For Ga3InSb4 (P-43m), we looked for the biaxial strain in the (111) plane at which the volume per atom was 30.7 Å³, give or take 0.1 Å³. We ran MACE-MPA-0 in MACE 0.3.16 at one setting after another. We could only run calculations at -2.25, -1.5, -0.75 and 0 %, so we limited the search to these settings.

Our first run was at 0 %. It gave 31.4 Å³.

We were too high at this stage. Since stretching a crystal usually gives it more volume, we moved to -1.5 %, on the side that should correct this. That run gave 30.7 Å³.

The value lay within the tolerance, and the search was complete after two runs.